# Selecting a crystal by band gap among crystals that contain magnesium

Target: a band gap of 8.6 eV within 0.2 eV. Candidates: 16 crystals that contain magnesium. Calculations: HSE06@PBE, GPAW, one at a time. Structures: relaxed with r2SCAN before these calculations. Known in advance, the mean atomic mass of every candidate:

```
candidate	mean atomic mass (u)
La2MgSiO6 (P4/mmm)	43
Na4Mg2SeS3 (P1)	32
CaMg2ZnCd2O6 (Cm)	40
MgCdSe2 (P-6m2)	74
Mg6ZnCdS8 (P-1)	36
Mg2ZrSnO6 (Fm-3m)	35
Mg6TeSe3S2 (P3m1)	48
MgZnCd2Se4 (Amm2)	79
MgZnCd2O4 (Pm)	47
KMgBi (P4/nmm)	91
MgCdGePbO6 (R3)	51
Mg2Zn2SeS3 (P3m1)	44
Mg4Te3Se (I-42m)	70
Mg3CdS4 (Cm)	39
MgZnSi2O6 (Cm)	24
CaMg3F8 (Pm-3m)	22
```

Trend for crystals that contain magnesium from earlier results: higher mean atomic mass, mostly smaller band gap. The candidates are chosen accordingly.

Starting with La2MgSiO6, the band gap comes out as 4.8 eV.

Too low, so a crystal with a lower mean atomic mass is next: CaMg3F8, with mean atomic mass 22 u. It gives 8.6 eV.

The target is 8.6 eV, and this crystal meets it. Total: two runs.